For Al2PN (P3m1), the task is to tune the pressure until the mean nearest-neighbour distance is 1.9882 Å, within 0.0030 Å. Each setting is calculated with r2SCAN in VASP 6.6.1. We can run the calculation at 0, 5, 10, 15 and 20 GPa, but not at settings between these values.

A first run at 0 GPa yields 2.0384 Å. Our current value was too high. Physics helps here: pressure usually brings the atoms closer together. That fixes the side of the next setting, 10 GPa, and the run there gave 2.0020 Å. A linear estimate from the two most recent runs gives about 13.8 GPa. The nearest available setting is 15 GPa, which yields 1.9871 Å. That result falls inside the tolerance, and the search ends after three runs.